This search covers 13 crystals of space group P-1 that contain oxygen. We seek an effective hole mass of 2.0 mₑ within 0.1 mₑ. Each candidate is calculated in turn with PBEsol in VASP. For each candidate, the minimum direct gap is known from earlier calculations. The values are as follows.

| candidate | minimum direct gap (eV) |
|---|---|
| Ca2MgP2H4O10 | 5.654 |
| Si2GeSnO8 | 2.458 |
| Hf2SiSnO8 | 2.952 |
| LaB2ClO4 | 4.645 |
| VCdBiO6 | 0.789 |
| SiGe2SnO8 | 1.802 |
| TiSiSn2O8 | 1.995 |
| TiNbSbO6 | 2.294 |
| ZnH2SO5 | 4.430 |
| HfTiSn2O8 | 2.030 |
| Zr2HfTiO8 | 2.491 |
| Zr7P4O8 | 0.766 |
| ZrSi2GeO8 | 2.530 |

Among crystals of space group P-1 that contain oxygen, those with a larger minimum direct gap mostly have a larger effective hole mass, according to earlier results. The search uses this trend.

First, SiGe2SnO8: the effective hole mass is 1.3 mₑ.

Since this is too low, a crystal with a larger minimum direct gap is taken next: Hf2SiSnO8, with a minimum direct gap of 2.952 eV, which gives 2.0 mₑ.

This is the crystal sought. In total, two runs were made.